**Finding the share of K replaced by Na at which KInTe2 (I4/mcm) reaches a target lattice parameter c**

The question is at which share of K replaced by Na the lattice parameter c of KInTe2 (I4/mcm) reaches 7.1455 Å, within 0.0070 Å. This can be answered with calculations using PBEsol in VASP. Runs can be set up at 0, 25, 50, 75 and 100 %, but not at any setting other than these.

A first run at 50 % comes out at 7.2078 Å. The value is above the target. With only one point the direction is unknown, so I tried 0 % next, which gives 7.2767 Å. Drawing a straight line through the last two points puts the target near 95 %. I used 100 %, the closest available setting, and got 7.1289 Å. With the target between the values at 50 % and 100 %, the next setting is 75 %. The result is 7.1649 Å. The search ends without a match. Settings 75 % and 100 % are neighbours, and their results bracket 7.1455 Å, yet both fall outside the tolerance. Of the two, 100 % comes closest at 7.1289 Å. Interpolating linearly between them puts the target at roughly 88 %.